Which of 15 crystals that contain yttrium reaches a mean nearest-neighbour distance of 2.81 Å, within 0.04 Å? We answer this with PBE in VASP, calculating one candidate at a time.

The mean atomic mass is available in advance for every candidate and appears in the table below.

| candidate | structure | mean atomic mass (u) |
|---|---|---|
| LaYScAlO6 | R3 | 39.6 |
| NaYC2O6 | C2 | 23.2 |
| Y4Pd4SiBi | P4/m | 101.8 |
| LuYSc2O6 | I-42m | 45.0 |
| LuYO3 | R3c | 62.4 |
| LiY2ZnIn2 | P-6m2 | 80.0 |
| YNbO4 | I4_1/a | 41.0 |
| YScAlN3 | Pm | 33.8 |
| Y3Sc4N7 | R-3m | 38.9 |
| Y2ScInN4 | Cccm | 49.2 |
| YF3 | ReO3 type | 36.5 |
| LiY6Sc | P-6m2 | 73.2 |
| YGaIn3N5 | R3m | 57.3 |
| YNbV5Sn6 | Cmm2 | 88.4 |
| YSc2Ga2N5 | R-3m | 38.8 |

Among crystals that contain yttrium, a higher mean atomic mass mostly goes with a larger mean nearest-neighbour distance, according to earlier results. The search uses this to pick candidates. The first candidate is Y3Sc4N7, with a mean nearest-neighbour distance of 2.33 Å. Since the value is too low, we move to a higher mean atomic mass and calculate LuYO3 (62.4 u), which yields 2.20 Å. The rule of thumb fails for LuYO3, whose result moves away from the target. Other factors besides the mean atomic mass matter. To raise the value, the next candidate is YNbV5Sn6, with a higher mean atomic mass of 88.4 u. It gives 2.82 Å. That matches the target of 2.81 Å within the tolerance, and the search ends after three runs.